Among 11 crystals of space group Immm, we look for one with a transverse speed of sound of 2.7 km/s within 0.1 km/s, calculating the transverse speed of sound with PET-OMat-S in UPET for one candidate at a time.

The table below collects the mean nearest-neighbour distance of every candidate from earlier calculations.

| candidate | mean nearest-neighbour distance (Å) |
|---|---|
| NbWSi2 | 2.544 |
| MoSn3O8 | 2.069 |
| Al4InN5 | 2.032 |
| MnCoNi5Pt | 2.505 |
| Ti4NbN5 | 2.124 |
| ZrTi2N3 | 2.136 |
| Zr4NbN5 | 2.274 |
| Si3SnO8 | 1.812 |
| Pb5SeS4 | 3.001 |
| Hf4NbN5 | 2.238 |
| HfNb2C3 | 2.269 |

Earlier results for crystals of space group Immm show that those with a larger mean nearest-neighbour distance mostly have a lower transverse speed of sound. This guides the choice of candidates.

The first candidate is ZrTi2N3, and its transverse speed of sound comes out as 4.8 km/s. This is too high, so we turn to a crystal with a larger mean nearest-neighbour distance: NbWSi2, with 2.544 Å, which gives 2.7 km/s. This crystal meets the target of 2.7 km/s, and the search stops.